The aim is to find the biaxial strain in the (010) plane that brings the density of ZrTiO4 (P2_12_12) to 4.864 g/cm³ within 0.004 g/cm³, using PET-OMat-S calculations performed in UPET 0.3.1. The available runs are restricted to the settings -1.5, -1, -0.5 and 0 %.

The initial run is made at 0 % and gives 4.836 g/cm³. The last value was too low. Because stretching a crystal usually lowers its density, the search continued at -1 %, where the value is 4.891 g/cm³. A linear estimate from the last two runs places the target near -0.51 %. The closest setting available, -0.5 %, yields 4.863 g/cm³. This lies within the tolerance, and the search is complete after three runs.